12 crystals that contain tungsten. Looking for a formation energy of -0.5872 eV/atom (within 0.1000 eV/atom). One calculation per candidate, LAK in VASP. Mean atomic mass for all candidates, known beforehand:

```
candidate,structure,mean atomic mass (u)
VW2N3,R32,77
BaSrW2O8,I-4,60
NbWMo2,F-43m,117
WMo3N2,Imm2,83
Re3W,P4/mmm,186
TaWC,P3m1,126
TaWMoAs3,R3,114
AuW,CsCl type,190
CoIrRuW,Pmmm,134
VW,CsCl type,117
WSiGe,F222,95
Ba2WTeO8,I-4,60
```

We pick using a trend seen before in crystals that contain tungsten. Those with a higher mean atomic mass mostly have a higher formation energy. The trend is not assumed beyond crystals that contain tungsten.

First candidate: TaWMoAs3. Formation energy: -0.1510 eV/atom. Too high. Next comes WSiGe, whose mean atomic mass is lower at 95 u. Its result is 0.1918 eV/atom. WSiGe breaks the trend. Cannot rely on mean atomic mass alone. Search goes on. Over target, so lower mean atomic mass next. Candidate BaSrW2O8, mean atomic mass 60 u. Result: -2.9647 eV/atom. From the last two results, a straight line points to a mean atomic mass of about 86 u. Ran WMo3N2 (83 u): -0.2155 eV/atom. Linear estimate: mean atomic mass near 80 u. Nearest remaining candidate is VW2N3, at 77 u. Got -0.5584 eV/atom. VW2N3: -0.5584 eV/atom. On target. Finished.